Using VASP 6.6.1 with PBEsol, several runs were made to find the biaxial strain in the (001) plane at which Ni2Pd2SiGe3 (Pm) has a density of 8.54 g/cm³, allowing a difference of 0.01 g/cm³. No settings other than -3, -2, -1 and 0 % can be used in the calculations.

The value at 0 %, the first setting tried, is 8.41 g/cm³. At this stage the value is too low. Since stretching a crystal usually lowers its density, the search moved to -2 %, and the calculation there gave 8.54 g/cm³. This result is close enough to the target of 8.54 g/cm³, and the search stops after two runs.